Among 13 crystals of space group R-3m, a crystal with a minimum direct gap of 3.39 eV, within 0.20 eV, is sought. Candidates are calculated one after another with HSE06, using VASP 6.6.1. The geometries were not optimized with the present method. They had been relaxed with r2SCAN in advance. The mean atomic mass is already known for each candidate and is listed in the following table.

```
candidate,mean atomic mass (u)
Ba2SeS,96
Ca2SeS,48
NaTaN2,58
HfTiO4,48
LaZnPO,63
Mg3Zn2O5,28
Li5Cl2F3,16
Mg2SeS,40
Sr2SeS,72
BaCN2,44
Cs2ZrZn3F12,43
CdHgO2,86
AlAgSe2,73
```

In earlier results for crystals of space group R-3m, the mean atomic masses and minimum direct gaps mostly move in opposite directions: a higher mean atomic mass goes with a smaller minimum direct gap. The search draws on this.

The first calculation concerns AlAgSe2. Its minimum direct gap comes out at 2.22 eV.

To bring the result up, a candidate with a lower mean atomic mass is needed. The next calculation is for NaTaN2, with a mean atomic mass of 58 u, and gives 2.86 eV.

This is below the target, so a crystal with a lower mean atomic mass is taken next. The choice is HfTiO4, whose mean atomic mass is 48 u, and it gives 3.33 eV.

This crystal is therefore the one sought, and the search ends here.